# Search over biaxial strain in the (0001) plane for a target volume per atom of Al2PN (R3m)

Which biaxial strain in the (0001) plane gives Al2PN (R3m) a volume per atom of 14.20 Å³ within 0.03 Å³? Calculations with PET-MAD-S 1.6+D3(BJ) in UPET 0.3.1 answer this. Calculations are available only at -2.4, -1.6, -0.8 and 0 %.

At 0 %, the first calculation yields 14.71 Å³. The value so far is too high. Since stretching a crystal usually gives it more volume, the next run uses -0.8 %, which gives 14.54 Å³. A linear estimate from the last two points gives about -2.40 %. The closest setting available, -2.4 %, gives 14.20 Å³. This meets the target within the tolerance, which ends the search.